Objective: a minimum direct gap of 1.07 eV ± 0.01 eV for ScAgSe2 (P-3m1), reached by adjusting the biaxial strain in the (0001) plane. Method: AM05, run in ABINIT 10.8.3. The search is confined to -0.75, 0, +0.75 and +1.5 %, since runs are possible at these settings only.

At 0 %, the first calculation yields 1.00 eV. Since the value is too low and one run does not show the trend, the next run is at -0.75 %. Result: 0.97 eV. A straight line through the last two runs reaches the target at about +1.75 %. The nearest available setting, +1.5 %, gives 1.07 eV. That meets the target of 1.07 eV within the set tolerance, so no further runs are needed.